# Finding the strain along [010] under uniaxial stress that gives Li5PS4Cl2 (Amm2) its wanted volume per atom

Calculations with r2SCAN in VASP 6.6.1 tell us at which strain along [010] under uniaxial stress the volume per atom of Li5PS4Cl2 (Amm2) equals 18.51 Å³ within 0.01 Å³. Only the settings -1.5, -0.75, 0, +0.75 and +1.5 % are available for a run, and the search stays within them.

The search begins at 0 %, which gives 18.39 Å³. At this point the value is too low. The next run uses +0.75 %, because stretching a crystal usually gives it more volume, and it gives 18.46 Å³. The last two runs, joined by a straight line, point to about +1.29 %. At +1.5 %, the nearest available setting, we find 18.51 Å³. With this value inside the tolerance, no further run is needed.